## Search among crystals of space group Pmma for a set formation energy

This entry records a search among 10 crystals of space group Pmma for one with a formation energy of −1.113 eV/atom, within 0.020 eV/atom. Candidates are calculated one after another with PBE+D3(BJ), using VASP.

For each candidate, the mean atomic mass is known in advance:

```
candidate  mean atomic mass (u)
CdPbO2                       88
TaWS4                        82
ZrMoS4                       53
NaHg3O2                     109
WMoS4                        68
NbWS4                        67
VMoS4                        46
HfWS4                        82
NbMoS4                       53
HgPbO2                      110
```

Earlier results for crystals of space group Pmma show that those with a higher mean atomic mass mostly have a higher formation energy, which guides the choice of candidate.

1. Starting with TaWS4, the result is −1.047 eV/atom.
2. The value is above the target. The next candidate has a lower mean atomic mass: WMoS4, at 68 u, which gives −0.979 eV/atom.
3. For WMoS4 the result moves away from the target, which shows that the mean atomic mass does not decide everything. As the result is too high, the search moves to a lower mean atomic mass, choosing ZrMoS4 (53 u). This gives −1.127 eV/atom.

This is the crystal being sought, so the search ends here.